We look for the pressure that brings the lattice parameter c of Ti2Sn (P6_3/mmc) to 5.429 Å within 0.007 Å, calculating with PBEsol in GPAW 26.7.0. We can perform runs at 0, 2.5, 5, 7.5 and 10 GPa, but at no other settings.

Run 1 is made at 0 GPa. It gives 5.561 Å.

Because pressure usually shortens the lattice parameters, a result that is too high tells us which side to search next. The protocol takes 5 GPa and obtains 5.490 Å.

A straight line through the last two runs reaches the target at about 9.3 GPa. The nearest available setting is 10 GPa, which gives 5.429 Å.

That is within the tolerance, and no further run is needed.